This search looks for the biaxial strain in the (10-10) plane that gives AlCu (R-3m) a mean nearest-neighbour distance of 2.561 Å ± 0.001 Å. The runs are made with CHGNet 0.3.0 in the chgnet package. The available settings are limited to -0.5, 0, +0.5 and +1 %.

The search starts at +0.5 %. The result is 2.575 Å. So far the value is too high. It is known that stretching a crystal usually moves its atoms apart. This points to −0.5 % as the next setting. The result is 2.561 Å. This is within the tolerance of the target. The search ends with two runs in total.